We sought the strain along [111] under uniaxial stress at which the Fermi velocity of CdSe (rock salt) reached 4.242 ×10⁵ m/s to within 0.008 ×10⁵ m/s, using PBE calculations in VASP. The search was limited to the settings for which runs were possible, namely 0, +1.2, +2.4 and +3.6 %.

We started at 0 %, which gave 4.086 ×10⁵ m/s. Because the first run, at an extreme setting, already gave a value that was too low, the search could only move in one direction. +1.2 % came next and gave 4.088 ×10⁵ m/s. The previous step fell short, so +2.4 %, further along, came next. It gave 4.161 ×10⁵ m/s. A linear estimate from the last two runs put the target near +3.7 %, so we ran at +3.6 %, the closest setting available. It gave 4.242 ×10⁵ m/s. The value was within the tolerance, which ended the search.